# A search among crystals of space group R-3 for a given band gap

The following question is considered: which of 13 crystals of space group R-3 has a band gap of 1.32 eV, within 0.10 eV? The band gap is obtained with LDA in VASP, one candidate after another. Prior to these calculations, the structures had been relaxed with PBE. The candidates are listed below together with their mean atomic mass, which is already known.

| candidate | mean atomic mass (u) |
|---|---|
| TiCoO3 | 31.0 |
| VMnB2S6 | 32.0 |
| Li16Nb2N8O | 15.7 |
| FeCo3S8 | 40.8 |
| Rb2LiOs2O6 | 59.5 |
| Li2TaAsO6 | 36.6 |
| Li2MgSi2O6 | 17.3 |
| GaInO3 | 46.5 |
| Ge | 72.6 |
| MgSnO3 | 38.2 |
| MgTiO3 | 24.0 |
| MgSiO3 | 20.1 |
| Li2TaVO6 | 34.2 |

The choice is guided by a trend seen in earlier results for crystals of space group R-3: among them, a higher mean atomic mass mostly goes with a smaller band gap. For the first candidate, Ge, the calculation gives 0.00 eV. To raise the result, a crystal with a lower mean atomic mass is required, and Rb2LiOs2O6, with 59.5 u, is selected. It gives 0.00 eV. A crystal with a lower mean atomic mass is needed because the last value is too low. The choice falls on GaInO3 (mean atomic mass 46.5 u), which gives 1.41 eV. This crystal meets the target of 1.32 eV within the tolerance and is thus the one that was sought. The search required three runs.